### Finding the strain along [100] under uniaxial stress that sets the volume per atom of CoPtSi2 (Pmc2_1)

Question: at which strain along [100] under uniaxial stress does the volume per atom of CoPtSi2 (Pmc2_1) reach 12.90 Å³, within 0.01 Å³? We answer this with LDA calculations in SIESTA 5.4.2. The list of possible settings is fixed: -2.4, -1.2, 0, +1.2 and +2.4 %. Runs at other settings are not possible.

The search begins at 0 %, with a result of 12.85 Å³.

The last result is too low. The relevant physics is that stretching a crystal usually gives it more volume. +1.2 % lies on the side this suggests. Its result is 12.90 Å³. The result falls within the tolerance. The search is done, with two runs in total.